For NiCuTe2 (P-3m1), the thickness of a film with (10-10) faces that gives a work function of 4.694 eV, within 0.010 eV, is sought here with PBE in CP2K. Calculations can be carried out only at the following settings: 3.6, 7.2, 10.8 and 14.3 Å.

At 3.6 Å, the first run gives 4.526 eV. With the first run at the end of the available range and its result too low, all remaining candidates lie on one side. 10.8 Å is tried next and gives 4.766 eV. Since the results at 3.6 Å and 10.8 Å bracket the target, 7.2 Å is tried next and gives 4.687 eV. The search is complete, since this value is within the tolerance.

Below, each run described above appears in the sequence in which it was performed.

<table>
<tr><th>thickness (Å)</th><th>work function (eV)</th></tr>
<tr><td>3.6</td><td>4.526</td></tr>
<tr><td>10.8</td><td>4.766</td></tr>
<tr><td>7.2</td><td>4.687</td></tr>
</table>